Using G0W0@r2SCAN in VASP, we calculate the minimum direct gap of one candidate at a time, looking among 14 crystals that contain oxygen for one that gives 5.504 eV within 0.200 eV. The structures used here were relaxed beforehand with HSE06, another method.

The table below gives the mean atomic mass of each candidate, which we know beforehand.

```
candidate  structure  mean atomic mass (u)
HfCdO3           R-3                  67.8
Ca2HfTiO6     P4/mmm                  40.3
MgGeO3           R-3                  29.0
In2O3           R-3c                  55.5
YScO3         Pmn2_1                  36.4
Sr2HfTiO6     P4/mmm                  49.8
CuScO2          R-3m                  35.1
Ca2SnO4       I4/mmm                  37.6
Li8ZrSnO8       Amm2                  21.9
Ba3ZnP2O      P4/mmm                  79.3
ScGaO3        Pmn2_1                  32.5
LaInAu2O4       C2/m                  89.0
La2ScInO6       C2/m                  53.4
Li3NbO4        I-43m                  22.2
```

A useful pattern from earlier results: among crystals that contain oxygen, a higher mean atomic mass mostly comes with a smaller minimum direct gap. We will use this as a guide.

To begin, we take In2O3, which gives 2.545 eV.

To bring the value up toward the target, we try Li8ZrSnO8, with a lower mean atomic mass of 21.9 u. The result is 5.877 eV.

If the mean atomic mass and the result were linked by a straight line, the target would sit at about 25.7 u. We choose MgGeO3, whose mean atomic mass of 29.0 u is closest, and get 6.868 eV.

This is a reminder that a rule of thumb can fail: MgGeO3 took us further from the target. The mean atomic mass is not the only factor, so we keep searching. We are above the target, so we go to Ca2HfTiO6, whose mean atomic mass of 40.3 u is higher. This gives 4.090 eV.

From a linear estimate through the last two points, the target lay near a mean atomic mass of 34.5 u. The nearest candidate left was CuScO2, with 35.1 u. Its result was 3.423 eV.

For CuScO2 the value went the wrong way, which the rule of thumb did not predict. This shows the mean atomic mass is only part of the story, and the search continues. We are below the target, so we go to ScGaO3, whose mean atomic mass of 32.5 u is lower. This gives 5.331 eV.

This crystal matches the target closely enough, and the search is complete.